This exercise finds the thickness of a film with (100) faces giving VWN2 (Imm2) a surface energy of 2.561 J/m², within 0.010 J/m². All runs are PBE calculations in CP2K. The calculations can be set up for the following settings and no others: 4.2, 5.7, 7.1 and 8.5 Å.

At 4.2 Å, the first calculation yields 2.803 J/m².

The first result, taken at an end of the range, was too high. This leaves only one direction open. Running with 5.7 Å gives 2.625 J/m².

Still on the same side of the target, we go on to 8.5 Å. This gives 2.568 J/m².

This falls within the tolerance. The search is complete after three runs.

The table below lists all runs described above, in the order in which they were made.

| thickness (Å) | surface energy (J/m²) |
|---|---|
| 4.2 | 2.803 |
| 5.7 | 2.625 |
| 8.5 | 2.568 |